This search looks for the biaxial strain in the (0001) plane that brings the minimum direct gap of NaLiS2 (P3m1) to 1.06 eV, within 0.01 eV, using PBEsol in GPAW. Runs are possible only at -1.5, -0.75, 0, +0.75 and +1.5 %.

Starting at 0 %: 1.11 eV. Too high. With one point the direction is unknown, so the next run is at −0.75 %, giving 1.06 eV. The search ends with this run, as the result lies within the tolerance.